**The pressure at which AlInAsP (Pmm2) reaches a given lattice parameter b**

The question here is what pressure brings the lattice parameter b of AlInAsP (Pmm2) to 3.989 Å, within 0.005 Å. Runs with PET-OMAD-S in UPET 0.3.1 are used to find it. The data set contains runs for 0, 1.5, 3 and 6 GPa, and for no other settings.

The search starts at 0 GPa, where the result is 4.088 Å. Because pressure usually shortens the lattice parameters, a value that is too high tells us which side to search next. The next setting is 3 GPa, with a result of 4.034 Å. From a straight line through the last two points, the target lies at about 5.5 GPa. The run at 6 GPa, which is closest to that, gives 3.990 Å. This meets the target of 3.989 Å within the tolerance. The search took three runs in total.